The question here is at which biaxial strain in the (001) plane the static permittivity of BaSrHfTiO6 (Pmm2) reaches 29, within 2. We answer it with LDA calculations in VASP. The set of settings that can be run is fixed to -4.5, -3, -1.5 and 0 %.

Our first setting is 0 %, which gives 57.

With the first run at the end of the range already too high, every remaining candidate lies on one side. The workflow picks -3 % and obtains 29.

This is within the tolerance of the target, so the search stops here.